Using LDA in Elk 10.4.9, I searched for the biaxial strain in the (001) plane at which PdBi2 (I4/mmm) has a Fermi velocity of 8.63 ×10⁵ m/s, to within 0.02 ×10⁵ m/s. I used structures relaxed with PBE+D3(BJ) as input for these calculations. The available runs cover -2.4, -1.2, 0, +1.2 and +2.4 % and nothing in between.

The first run, at 0 %, gives 8.92 ×10⁵ m/s. The value is too high. With a single run I cannot tell the direction, so I make a second run at −1.2 %, which gives 9.01 ×10⁵ m/s. That moved away from the target. I switch to +2.4 %, on the other side, and get 8.62 ×10⁵ m/s. That is within the tolerance, so I ended the search here after three runs. An interpolation between the runs puts exactly 8.63 ×10⁵ m/s at about +2.32 %.